The in-plane stress of YScGaN3 (P3m1) depends on the biaxial strain in the (0001) plane. We look for the biaxial strain in the (0001) plane at which it equals 5.7 GPa, within 0.6 GPa. All runs use PBE in VASP. The allowed settings are -1.5, -0.75, +0.75 and +1.5 %, and no others.

Start with a run at -1.5 %. This gives -6.5 GPa. The value so far is too low. We know that more stretching needs more tensile stress. This tells us which side to search. The next setting is +0.75 %, and it gives 3.0 GPa. A linear estimate from the last two runs gives about +1.39 %. The nearest setting we can use is +1.5 %. There the value is 5.8 GPa. The tolerance is met. The search took three runs.